Using MACE 0.3.16 with MACE-MPA-0+D3(BJ), we search for the shear strain between [001] and [110] giving CoSi (P2_13) a mean nearest-neighbour distance of 2.2957 Å, within 0.0004 Å. Runs can only be done at 0, +1.5, +3 and +4.5 %.

At 0 %, the first result is 2.2967 Å. Because the first run already sat at one end of the range and came out too high, the search can only move to one side. With +3 %, the result is 2.2924 Å. The target lies between the results at 0 % and +3 %, so the next run is at +1.5 %. It gives 2.2957 Å. Since this falls within the tolerance, no further run is needed.

The following table gives each run in turn, from first to last.

| strain (%) | mean nearest-neighbour distance (Å) |
|---|---|
| 0 | 2.2967 |
| 3 | 2.2924 |
| 1.5 | 2.2957 |